Target: a volume per atom of 11.94 Å³ for V3Co (Pm-3n), within 0.01 Å³. Calculations with HSE06 in the unnamed plane-wave code search over strain along [001] under uniaxial stress. Runs can be made at -3, -2, -1 and 0 % and at no other settings.

Run one: -1 %, with 12.01 Å³.
The current value is too high. As stretching a crystal usually gives it more volume, the search steps to -3 % and obtains 11.88 Å³.
The last two runs, joined by a straight line, point to about -2.1 %. -2 % is the closest available and gives 11.94 Å³.
That is close enough to 11.94 Å³, within tolerance, so no further run is made.

All runs, in the order made:

\begin{tabular}{lr}
\hline
strain (\%) & volume per atom (Å³) \\
\hline
-1 & 12.01 \\
-3 & 11.88 \\
-2 & 11.94 \\
\hline
\end{tabular}